Target: a mean nearest-neighbour distance of 3.1872 Å ± 0.0400 Å for RbI (rock salt). Parameter varied: share of I replaced by F. Method: PET-OMAD-S, UPET 0.3.1. Only the settings 0, 25, 50, 75 and 100 % are available for the calculations.

An initial run at 0 % returns 3.6474 Å. The first run used an end setting of the range and its result was too high, so only settings on one side remain. The next is 25 %, which gives 3.5368 Å. The step went in the right direction but not far enough, so the next run is at 50 %, further on. It gives 3.3967 Å. The change was in the right sense but too small. A run further along, at 75 %, yields 3.1888 Å. The result agrees with the target of 3.1872 Å to within the tolerance, so the search is complete after four runs.